The strain along [010] under uniaxial stress at which Al2InP3 (Pmm2) reaches a chosen volume per atom

At which strain along [010] under uniaxial stress does the volume per atom of Al2InP3 (Pmm2) reach 22.629 Å³, within 0.010 Å³? Calculations with MACE-MPA-0 in MACE answer this. Calculations can only be carried out at the following settings: 0, +1, +2 and +3 %.

We start at +3 %. The result is 22.798 Å³.

The value so far is too high. Since stretching a crystal usually gives it more volume, the next setting to try is +1 %, which gives 22.632 Å³. This is within the tolerance of the target, so the search ends here.